### Strain along [001] under uniaxial stress as a means to set the band gap of BaLaGaO4 (I4mm)

The question is at which strain along [001] under uniaxial stress the band gap of BaLaGaO4 (I4mm) reaches 4.598 eV, within 0.030 eV. Calculations with HSE06@PBE in GPAW answer it. All structures had first been relaxed with PBE. Values can be obtained at -3, -1.5, 0, +1.5 and +3 %, but not in between.

The first setting is 0 %. It gives 4.844 eV. This lies above the target. To find the direction, a second run is made at -3 %. The result is 4.935 eV. Moving this way made the value worse. So +3 %, on the other side, is tried next. It gives 4.382 eV. Between 0 % and +3 %, the value passes the target. So +1.5 % is tried next. It gives 4.584 eV. This meets the target of 4.598 eV within the tolerance. The search is complete.